The question addressed here is at which thickness of a film with (10-10) faces the minimum direct gap of AlN (wurtzite) reaches 3.38 eV, within 0.01 eV. It is answered by r2SCAN+D3(BJ) calculations in VASP. The calculations were performed on structures relaxed beforehand with r2SCAN. The available runs are restricted to 8.1, 10.8, 13.6 and 16.3 Å, and no intermediate settings can be computed.

A first calculation at 10.8 Å gives 3.26 eV. The value falls short of the target. Since one run does not indicate the direction of change, a second calculation is made at 16.3 Å. It gives 3.38 eV. The result is within the tolerance, so the search is complete after two runs.